This section determines, by calculation with vdW-DF-C09 in SIESTA, the biaxial strain in the (001) plane that gives InCuAgIr (Pmmm) a mean nearest-neighbour distance of 2.73 Å to within 0.01 Å. At settings other than -2.25, -1.5, -0.75 and 0 %, no runs could be done.

At 0 %, the first calculation yields 2.75 Å. The current result is too high, and stretching a crystal usually moves its atoms apart. This fixes the side on which the next setting is chosen. At -1.5 % the calculation gives 2.71 Å. A straight line through the last two runs reaches the target at about -0.75 %. The nearest available setting is -0.75 %, which gives 2.73 Å. This lies within the tolerance, and the search ends after three runs.